In this exercise, the Debye temperature of 16 crystals of space group Cmmm is calculated one at a time with PET-MAD-S 1.6 in UPET 0.3.1 until one comes within 20 K of 372 K. The table below lists the mean nearest-neighbour distance of every candidate, taken from earlier calculations.

\begin{tabular}{lr}
\hline
candidate & mean nearest-neighbour distance (Å) \\
\hline
Ti2NbVN4 & 2.0996 \\
Si4CN3 & 2.0630 \\
Hf3TiN4 & 2.2236 \\
W2MoO9 & 1.8960 \\
NbW3 & 2.7422 \\
ZnPb3Te4 & 3.0988 \\
W2MoS9 & 2.3269 \\
ZrTiSi2 & 2.6491 \\
V5Al & 2.5403 \\
VMoGe4 & 2.6562 \\
TiAl6W & 2.6804 \\
InAg2Sn & 3.0874 \\
ThTiB4 & 2.0625 \\
W2MoSe9 & 2.4456 \\
TaWMo4 & 2.7280 \\
TiVSi2 & 2.5221 \\
\hline
\end{tabular}

Earlier results for crystals of space group Cmmm show that those with a larger mean nearest-neighbour distance mostly have a lower Debye temperature, and this guides the choice.

As a first candidate, V5Al gives 441 K. Too high. A larger mean nearest-neighbour distance is needed, so VMoGe4 (2.6562 Å) is next, giving 540 K. The result for VMoGe4 moved away from the target, against the rule of thumb, so mean nearest-neighbour distance is not all that counts. The search goes on. With the value above the target, InAg2Sn is chosen for its larger mean nearest-neighbour distance of 3.0874 Å. It yields 151 K. From a linear estimate based on the last two results, the target lies near a mean nearest-neighbour distance of 2.8424 Å. We take NbW3 (2.7422 Å) and get 323 K. The result is too low, so the search moves to a smaller mean nearest-neighbour distance. For TiAl6W, with 2.6804 Å, the value is 578 K. Since the result is too high, we pick a crystal with a larger mean nearest-neighbour distance, namely TaWMo4 (2.7280 Å), and get 361 K. Here the search ends, since this is the crystal we wanted.